# Finding the pressure that gives Ga2Ge2O5 (P-3m1) its wanted density

At which pressure does the density of Ga2Ge2O5 (P-3m1) reach 5.737 g/cm³, within 0.006 g/cm³? Calculations with rev-vdW-DF2 in VASP 6.6.1 answer this. Only the settings 0, 0.5, 1 and 1.5 GPa are available for a run, and the search stays within them.

At 1.5 GPa, the first calculation yields 5.774 g/cm³.
So far the value is too high. We know that pressure raises the density. This points to 1 GPa as the next setting, and it yields 5.741 g/cm³.
This lies within the tolerance, so the search stops after two runs.